At which biaxial strain in the (001) plane does the mean nearest-neighbour distance of ZrHfO4 (Pc) reach 2.047 Å, within 0.001 Å? Calculations with PBEsol in VASP answer this. Runs can only be done at -1.6, -0.8, 0, +0.8 and +1.6 %. Nothing in between is available.

The first run, at 0 %, gives 2.060 Å. We know that stretching a crystal usually moves its atoms apart. With the value so far too high, the next setting to try is -0.8 %. It gives 2.053 Å. The linear estimate from the last two runs puts the target near -1.49 %. We run at -1.6 %, the closest setting, and obtain 2.047 Å. That is close enough to the target of 2.047 Å, so the search stops here after three runs.

All runs from this section appear below in the order of calculation.

```
strain (%)  mean nearest-neighbour distance (Å)
0                                         2.060
-0.8                                      2.053
-1.6                                      2.047
```